The aim is to find, among 8 crystals of space group Fm-3m, one with a Debye temperature of 472 K (tolerance 20 K). Each candidate is calculated in turn with PBEsol in the unnamed code.

The volume per atom of each candidate is known from earlier calculations and listed below.

```
candidate,volume per atom (Å³)
YCd3,21.87
SrCaHf2O6,13.68
Zn2Ni6C,10.39
TiIr7,14.05
Cs2SnI6,42.79
Cs2SeBr6,33.80
KBaV2O6,11.30
BaTi2PbO6,12.28
```

Earlier results show that, for crystals of space group Fm-3m, the Debye temperature is mostly lower when the volume per atom is larger. This guides which candidate comes next.

We start with Cs2SeBr6, which gives 125 K. Below the target, hence TiIr7 next, whose volume per atom of 14.05 Å³ is smaller. Result: 460 K. The result is within tolerance, so this is the crystal sought, and the search ends after two runs.